This page records a search for the pressure at which the lattice parameter c of Zr3TiO8 (I4/mmm) comes to 10.12 Å, with a tolerance of 0.01 Å. All runs use rigid-ion Morse in LAMMPS 22 Jul 2025. Any answer must be taken from the settings that can actually be run, which are 0, 2, 4 and 6 GPa.

At 2 GPa, the first value obtained is 10.09 Å.

The value so far is too low. Since pressure usually shortens the lattice parameters, the next run moves to 0 GPa, which gives 10.12 Å.

This meets the target of 10.12 Å within the tolerance, so no further runs are needed.